**A crystal of required band gap, sought among crystals of space group R3m**

The task is to find, among 10 crystals of space group R3m, one with a band gap of 1.2 eV to within 0.1 eV. Candidates are calculated one by one with B3LYP in VASP. Before these calculations, the structures were relaxed with PBE.

For all candidates the mean atomic mass is available in advance:

```
candidate  mean atomic mass (u)
Cd2TeSe                     108
Zn2TeSe                      84
AlGaSbP                      62
ZnCdO2                       52
AlGa3SbP3                    56
VCu3SeS3                     52
Ge4SeS7                      49
SrTiO3                       37
B2PN                         17
BaTiO3                       47
```

The choice is guided by earlier results for crystals of space group R3m, in which a higher mean atomic mass is mostly accompanied by a smaller band gap.

The first candidate is Zn2TeSe, with a band gap of 1.7 eV. With the result above the target, Cd2TeSe follows, having a mean atomic mass of 108 u, which is higher. Its result is 1.2 eV. With the target of 1.2 eV met within the tolerance, the search ends here, after two runs, with this crystal.